**Biaxial strain in the (001) plane as a means of setting the minimum direct gap of SiO2 (rutile)**

Using Elk at the PW91 level, we search for the biaxial strain in the (001) plane at which SiO2 (rutile) attains a minimum direct gap of 5.225 eV, to within 0.030 eV. All structures had been optimised with PBE before the present calculations. No settings other than -3.6, -2.4, -1.2 and 0 % were included in the calculations.

An initial run at 0 % yields 5.046 eV. Because the first run, performed at the limiting setting, fell short of the target, the search is confined to one side, and -1.2 % is evaluated next, yielding 5.238 eV. The target is reproduced within the tolerance, and the search terminates at this point. Interpolating between the calculated points, the target of 5.225 eV itself would be attained at about -1.12 %.